Co3NiSi3Ge (R3): choosing the biaxial strain in the (0001) plane to reach a target density

The target is a density of 7.201 g/cm³ for Co3NiSi3Ge (R3), with a tolerance of 0.020 g/cm³. We vary the biaxial strain in the (0001) plane and calculate each setting with PET-OMat-S in UPET. Only the settings -2, -1, 0, +1 and +2 % can be computed, and the search is restricted to these values.

We start at 0 % and obtain 7.165 g/cm³.

The result so far is too low, and stretching a crystal usually lowers its density. On that basis the search continues with -1 %, which returns 7.249 g/cm³. This search finds no suitable setting. The results for -1 % and 0 % lie on opposite sides of 7.201 g/cm³, and neither is within the tolerance. The nearer is 0 %, at 7.165 g/cm³. If the result changes linearly between them, the target corresponds to about -0.4 %.